Calculations with PBEsol in VASP 6.6.1 were used to find at which share of O replaced by S the median optical transition energy of BeO (P4_2/mnm) came to 13.9 eV, within 0.3 eV. The available settings were limited to 0, 25, 87.5 and 100 %, and no runs were made at other values.

The first run, at 100 %, gave 7.2 eV. The first run, at an extreme setting, had fallen short of the target. With only one direction open, 25 % came next. Its result was 9.9 eV. Since the previous step had not gone far enough, the next run went on to 0 %. It gave 13.7 eV. This lay within the tolerance, and no further settings were tried.